Among 11 crystals of four elements, which one has a minimum direct gap of 1.68 eV, within 0.07 eV? Calculations with MS0 in VASP check one candidate at a time. The table below gives the formation energy for each candidate. The values come from earlier calculations.

```
candidate	structure	formation energy (eV/atom)
Ba2SiGeO6	Fm-3m	-2.464
Al2AgAsSe2	I-4m2	-0.643
BaTaNO2	P4mm	-2.471
GaB2SbP2	P3m1	0.001
InCd2CuSe4	I-42m	-0.513
GeSnSeS	R3m	-0.232
HfTiN2O	I4mm	-2.216
InCd2AgSe4	I-42m	-0.518
Sr2SiGeO6	Fm-3m	-2.630
LiInCd2Se4	I-42m	-0.788
Ca2SiGeO6	Fm-3m	-2.673
```

Earlier results for crystals of four elements show that a higher formation energy mostly goes with a smaller minimum direct gap. We use this to choose. Al2AgAsSe2 is calculated first. Its minimum direct gap is 1.44 eV. Too low. Next is LiInCd2Se4, whose formation energy is lower (-0.788 eV/atom). The result is 1.61 eV. The result meets 1.68 eV. This is the crystal we sought, found after two runs.